The question is which of 12 crystals that contain oxygen has a refractive index at 589 nm with excitons of 1.841, within 0.030. We calculate the refractive index at 589 nm with excitons one candidate at a time with G0W0+BSE in VASP. The geometries were taken as relaxed with r2SCAN, a different method from the one used for these results. We already have the mean atomic mass for all candidates, as shown in the table.

```
candidate  structure  mean atomic mass (u)
BaHfAl2O6     P4/mmm                 46.58
MgMoO4        I4_1/a                 30.71
LiAlO2      I4_1/amd                 16.48
TeSeO6           R-3                 37.82
Ti3GeO8        P-4m2                 28.69
MgO         P4_2/mnm                 20.15
Ca3ZrHfO7       I4mm                 41.83
SiGeO4        I4_1md                 27.45
Ba2HfTiO6     P4/mmm                 59.70
Si3GeO8         Cmmm                 23.74
Al2O3           Cmcm                 20.39
TiGeO4         F-43m                 30.75
```

Earlier results for crystals that contain oxygen show that a higher mean atomic mass mostly goes with a higher refractive index at 589 nm with excitons. We use that to guide the choice.

We start with Si3GeO8. Its refractive index at 589 nm with excitons is 1.775.

Too low. Next is SiGeO4, whose mean atomic mass is higher at 27.45 u, and it gives 1.856.

This is the crystal we were looking for, so the search stops after two runs.